## Finding the biaxial strain in the (0001) plane at which WMo3S8 (P-6m2) reaches a target mean nearest-neighbour distance

To find the biaxial strain in the (0001) plane at which the mean nearest-neighbour distance of WMo3S8 (P-6m2) is 2.426 Å, within 0.001 Å, I ran a series of calculations with rVV10 in the unnamed code. Runs are possible only at -2.4, -1.6, -0.8 and 0 %, so that is the set of settings to choose from.

My starting point was 0 %, and the result there was 2.437 Å. The value so far was too high, and since stretching a crystal usually moves its atoms apart, the next setting had to lie on the side that corrects this. I chose -1.6 %, which gave 2.425 Å. Since this lies within the tolerance, the search was complete after two runs. Exactly 2.426 Å would lie at about -1.467 %, going by an interpolation between the runs.